Finding the biaxial strain in the (100) plane that gives TiO2 (Pbca) a chosen maximum zone-centre phonon frequency without LO shift

Goal: a maximum zone-centre phonon frequency without LO shift of 784.6 cm⁻¹ for TiO2 (Pbca), within 3.0 cm⁻¹, by choosing the biaxial strain in the (100) plane. Method: PBE, run in the unnamed code. Runs are available only at -1.5, 0, +1.5 and +3 %.

At 0 %, the first run yields 822.6 cm⁻¹.

We are above the target. To learn the direction, a second run is needed. At +1.5 % it gives 801.3 cm⁻¹.

The last two runs define a straight line. That line hits the target at roughly +2.7 %. The run at +3 %, the nearest setting, gives 784.6 cm⁻¹.

The target is reached at +3 %, with 784.6 cm⁻¹. This took three runs.